The strain along [1-100] under uniaxial stress at which Si3Ge5Sn2 (R3m) attains a given mean nearest-neighbour distance

A search was made for the strain along [1-100] under uniaxial stress at which the mean nearest-neighbour distance of Si3Ge5Sn2 (R3m) equals 2.4727 Å to within 0.0007 Å, using SevenNet-l3i5 as implemented in SevenNet. Only the settings -4.5, -3, -1.5 and 0 % can be examined, as the runs are restricted to these values.

The search begins at 0 %, where the value is 2.4824 Å.

Because stretching a crystal usually moves its atoms apart, a result that is too high points to the side of the range where -3 % lies, and the run at that setting gave 2.4731 Å.

This lies within the tolerance, and the search ended there.